This part of the work searches over strain along [0001] under uniaxial stress for ScGaO3 (P6_3/mmc) until its minimum direct gap matches 3.134 eV to within 0.010 eV, using PBEsol calculations in VASP. Runs are only possible at -2, -1, 0, +1 and +2 %.

First up is the run at 0 %, which gives 2.997 eV. Too low so far. To see which way the value moves, we ran a second point at -1 % and got 3.063 eV.

Drawing a straight line through the last two results puts the target near -2.1 %. We ran the closest available setting, -2 %, and got 3.128 eV. That is within the tolerance, so the search ends here after three runs.